Progress on finding the biaxial strain in the (0001) plane that gives GaAs (wurtzite) the wanted strain normal to the plane

Our aim was to locate the biaxial strain in the (0001) plane at which GaAs (wurtzite) has a strain normal to the plane of −0.43 %, allowing a deviation of 0.08 %, and we did this through a series of r2SCAN calculations in the unnamed code. Our runs are restricted to -2.4, -1.2, +1.2 and +2.4 %, which means any answer must come from among these points.

The first run, at −2.4 %, gave 0.87 %.

The value obtained so far was too high, and since a crystal that is stretched in a plane usually gets thinner across it, the search moved to +1.2 %, which gave −0.39 %. That is close enough to the target of −0.43 %, and no further runs were needed.